Which of 8 point defects in crystals that contain chlorine reaches a substitution energy of 3.24 eV, within 0.10 eV? To answer this, I computed the substitution energy of one candidate at a time with PBE in Quantum ESPRESSO. From earlier calculations, I compiled the change in volume per atom of all candidates, as listed below.

```
candidate  crystal structure                                                             defect  change in volume (%)
Zr2Ge2PCl               P4mm                                          N-doped, cell of 24 atoms                  -1.9
ScAlCl6                  R-3                                         Ge-doped, cell of 32 atoms                   1.7
RbCl                    R-3m  Se-doped, +1% biaxial strain in the (111) plane, cell of 32 atoms                   0.9
CsK3Cl4                 C2/m                                         Rb-doped, cell of 32 atoms                  -1.1
Ca2NCl                 P-3m1                                          C-doped, cell of 36 atoms                   1.2
K2WCl6                 Fm-3m                                         Tl-doped, cell of 36 atoms                   0.3
Cs2SnCl6               Fm-3m                                         Ba-doped, cell of 36 atoms                  -3.7
LaCl3                 P6_3/m                                          S-doped, cell of 24 atoms                   0.6
```

Earlier results for point defects in crystals that contain chlorine show that those with a larger change in volume per atom mostly have a higher substitution energy. I used this trend to guide the choice of candidates.

My first calculation was for Rb-doped CsK3Cl4, giving -0.02 eV. That is too low. Moving to a larger change in volume per atom, I calculated C-doped Ca2NCl, whose change in volume per atom is 1.2 %, and found 3.71 eV. A straight line through the last two results puts the target at a change in volume per atom of about 0.9 %. Of the remaining candidates, Se-doped RbCl comes closest, at 0.9 %, and it gave 3.30 eV. This crystal is therefore the one I was looking for.